**Finding the pressure at which ScAlN2 (R3m) reaches a target density**

Calculations with PBEsol in GPAW 26.7.0 are used to locate the pressure at which ScAlN2 (R3m) has a density of 3.562 g/cm³, within 0.030 g/cm³. Calculations are available only at 0, 4, 8 and 16 GPa.

A first calculation at 8 GPa yields 3.510 g/cm³. It is known that pressure raises the density. Given a result that is too low, the search continued with 16 GPa, which gave 3.646 g/cm³. The neighbouring settings 8 GPa and 16 GPa give results on either side of 3.562 g/cm³, both outside the tolerance. No setting in the search satisfies it. The best available is 8 GPa, with 3.510 g/cm³, while a linear estimate puts the target at about 11.1 GPa.